To identify which of 10 crystals that contain magnesium reaches a band gap of 4.01 eV within 0.09 eV, the band gap is calculated candidate by candidate with r2SCAN+D3(BJ)-ATM as implemented in the unnamed code. The crystal structures had previously been relaxed with PBE. The following table gives the mean atomic mass of every candidate, which is known in advance.

<table>
<tr><th>candidate</th><th>structure</th><th>mean atomic mass (u)</th></tr>
<tr><td>MgZn5Al3GaO12</td><td>Cm</td><td>31.54</td></tr>
<tr><td>MgZn3Se2S2</td><td>P3m1</td><td>55.31</td></tr>
<tr><td>Mg6ZnO7</td><td>R-3m</td><td>23.09</td></tr>
<tr><td>Mg2ZnCdTe4</td><td>P1</td><td>92.10</td></tr>
<tr><td>Mg6ZnS7</td><td>R-3m</td><td>31.12</td></tr>
<tr><td>Mg3Zn3Al3GaO12</td><td>Cm</td><td>27.81</td></tr>
<tr><td>Mg5ZnAl3GaO12</td><td>Cm</td><td>24.07</td></tr>
<tr><td>Mg2Zn3CdO6</td><td>C2</td><td>37.76</td></tr>
<tr><td>Mg2Zn3SnSe3S3</td><td>P31m</td><td>58.05</td></tr>
<tr><td>Mg6Al3GaO12</td><td>Cm</td><td>22.20</td></tr>
</table>

The choice of candidates was guided by earlier results for crystals that contain magnesium, according to which those with a higher mean atomic mass mostly show a smaller band gap.

1. For Mg3Zn3Al3GaO12, the first crystal calculated, the band gap comes out as 2.99 eV.
2. The value is too low, and Mg6Al3GaO12, having a lower mean atomic mass of 22.20 u, is therefore examined. It gives 3.94 eV.

This crystal is therefore the one that was sought, and the search was concluded after two runs.